Finding a crystal with a set minimum optical phonon frequency among crystals of space group R3m

The task is to find, among 10 crystals of space group R3m, a crystal whose minimum optical phonon frequency is 70.81 cm⁻¹ to within 3.00 cm⁻¹. Each candidate is calculated separately using UPET with PET-MAD-S 1.6. The candidates are listed below with their known values of mean atomic mass.

| candidate | mean atomic mass (u) |
|---|---|
| ZrNb4C2N3 | 52.9 |
| ZnHg4S5 | 102.8 |
| Al7Sb6As | 71.0 |
| SiGe | 50.4 |
| Ca2TeSe | 71.7 |
| NaAgBrCl | 61.6 |
| Cd2Hg5S7 | 103.7 |
| ZnAlInO4 | 38.7 |
| TaMoC2 | 75.2 |
| GaInAsP | 72.6 |

To choose the next candidate, I relied on earlier results for crystals of space group R3m: in these, a higher mean atomic mass mostly comes with a lower minimum optical phonon frequency. First I calculated Al7Sb6As, and the minimum optical phonon frequency is 29.83 cm⁻¹. Since the result is too low, I moved to SiGe, whose mean atomic mass is lower at 50.4 u. The result is 99.33 cm⁻¹. Drawing a straight line through the two latest results suggests a mean atomic mass of roughly 58.9 u. The closest remaining crystal is NaAgBrCl, at 61.6 u, which yields 72.45 cm⁻¹. That result, 72.45 cm⁻¹ for NaAgBrCl, is close enough to 70.81 cm⁻¹, and the search ends here after three runs.